Search over pressure for the lattice parameter a of SiGeSn2 (P3m1)

Calculations with PBE in CP2K 2026.2 determine the pressure at which the lattice parameter a of SiGeSn2 (P3m1) comes to 4.2753 Å, within 0.0070 Å. The available settings are limited to 0, 1.5, 3 and 4.5 GPa.

A first calculation at 3 GPa yields 4.2609 Å. So far the value was too low. The next setting, 0 GPa, lies on the side indicated by the fact that pressure usually shortens the lattice parameters. Its result was 4.3407 Å.

With the target between the values at 0 GPa and 3 GPa, the run at 1.5 GPa comes next and gives 4.2970 Å. The target of 4.2753 Å falls between the results of the neighbouring settings 1.5 GPa and 3 GPa. No setting lies between them, and neither result is within the tolerance. 3 GPa gives the closest value, 4.2609 Å. Linear interpolation estimates the crossing at about 2.4 GPa.